Finding the biaxial strain in the (001) plane that gives AlBN2 (P-4m2) the wanted volume per atom

We want the biaxial strain in the (001) plane at which AlBN2 (P-4m2) has a volume per atom of 8.52 Å³, within 0.02 Å³. The calculations for this are done with PET-MAD-S 1.6 in UPET. The available settings are 0, +1.5, +3 and +4.5 %, and runs can only be done at these values.

The calculation at 0 % comes first and gives 8.04 Å³.

So far the value is too low. Here some physics helps: stretching a crystal usually gives it more volume. Following that, we try +3 % and get 8.36 Å³.

With a straight line through the two latest results, we expect the target near +4.5 %. The nearest setting we have is +4.5 %, and there we get 8.52 Å³.

This falls within the tolerance, so the search is finished.